### Matching a required band gap of SnS2 (CdI2 type) through the number of layers

I wanted to know at which number of layers the band gap of SnS2 (CdI2 type) would come to 2.37 eV, within 0.01 eV. This was worked out with HSE06@PBE calculations in GPAW. All crystals had first been relaxed with PBE+D3(BJ), and these structures were then used for the calculations. For this question, the available settings were 1, 2, 3 and 4 layers, and each run used one of these values.

A first run was made at 2 layers. It gave 2.30 eV. The value was below the target. Since one run could not show the direction, a second run was made at 1 layer, which gave 2.37 eV. Since this lay within the tolerance, no further runs were needed, and two runs had been made in total.